Which biaxial strain in the (110) plane gives RbCl (CsCl type) the wanted static permittivity

Search log for RbCl (CsCl type): which biaxial strain in the (110) plane gives a static permittivity of 7.65, with a tolerance of 0.06? Each point is a PBEsol calculation in Quantum ESPRESSO. Runs can be done at -2.4, -1.2, 0, +1.2 and +2.4 % only.

First run at 0 %: 7.77. That is too high, and one run does not show which way to move, so a second run goes at -1.2 %. It gives 7.45. Between the neighbouring settings -1.2 % and 0 % the result passes 7.65, but neither run lands within tolerance. Best available is 0 % (7.77). Interpolating linearly gives about -0.4 %.